## Choosing among films with (001) faces that contain oxygen by electron affinity

Among 15 films with (001) faces that contain oxygen, which one has an electron affinity of 6.04 eV, to within 0.10 eV? Each candidate is calculated in turn with HSE06, using VASP. Each crystal structure was first relaxed with PBEsol, and the calculations were then performed on the relaxed structures.

From previous calculations we already know the band gap of each candidate. These values are collected in the following table.

```
candidate      crystal structure                     film  band gap (eV)
ZrGeO4(001)               I4_1/a                    5.3 Å          5.389
ZnWO4(001)                     –    7 Å, O at the surface          3.448
MnWO4(001)                  P2/c                    7.5 Å          2.568
SiGeO4(001)              P-42_1m                   11.2 Å          2.765
MgZnO2(001)                    –  11 Å, Zn at the surface          2.979
Hf3Se2O4(001)                  –   8 Å, Se at the surface          1.773
GeSnO4(001)                    –    8 Å, O at the surface          2.532
ZrHfO4(001)                    –    7 Å, O at the surface          5.203
ZrO2(001)                      –    8 Å, O at the surface          5.519
LiAlO2(001)             P4_12_12                    4.7 Å          5.024
HfTiO4(001)                 P2/c                    7.6 Å          3.800
RbTcO4(001)               I4_1/a                   13.1 Å          4.902
MgGeO3(001)                 C2/c                   10.2 Å          4.181
NiWO4(001)                  P2/c                    7.4 Å          3.207
Mg2Cd3O5(001)                  –  12 Å, Mg at the surface          1.804
```

For films with (001) faces that contain oxygen, previous calculations suggest that as the band gap rises, the electron affinity tends to fall. We choose the next candidate on that basis.

First, RbTcO4(001) is calculated, giving an electron affinity of 3.75 eV.

To bring the value up, we pick a crystal with a smaller band gap: GeSnO4(001), at 2.532 eV. This gives 5.99 eV.

As this falls within the tolerance, the search ends with this crystal, after two runs in total.